**Which shear strain between [100] and [001] gives Ba2ZrTiO6 (P4/mmm) the wanted minimum direct gap**

The target is a minimum direct gap of 1.90 eV for Ba2ZrTiO6 (P4/mmm), within 0.01 eV, and the setting to find is the shear strain between [100] and [001]. The runs used optB88-vdW in VASP 6.6.1. The geometries come from a prior relaxation with PBEsol. The setup allows runs at 0, +1.2, +2.4 and +3.6 % and at no other settings.

I started at 0 %, which gives 1.99 eV. With the first run at the limit of the range giving a value that was too high, every remaining setting lies on one side of it. Next in line was +2.4 %, which gave 1.94 eV. A straight line through the last two runs reaches the target at about +4.3 %. The nearest available setting is +3.6 %, which gives 1.90 eV. This meets the target of 1.90 eV within the tolerance, and the search stops after three runs.